### Finding the biaxial strain in the (110) plane at which BaMoO3 (cubic perovskite) reaches a chosen volume per atom

The task is to find the biaxial strain in the (110) plane at which BaMoO3 (cubic perovskite) has a volume per atom of 12.95 Å³, allowing a deviation of 0.03 Å³. To do so, we perform calculations with rev-vdW-DF2 in VASP. The calculations can be carried out only at the following settings: -2, -1, 0, +1 and +2 %.

Our starting point is 0 %, which gives 13.27 Å³. The value so far is too high. We know that stretching a crystal usually gives it more volume, so the next setting to try is −2 %. It gives 12.96 Å³. With this result the target is met within the tolerance. In total the search required two runs.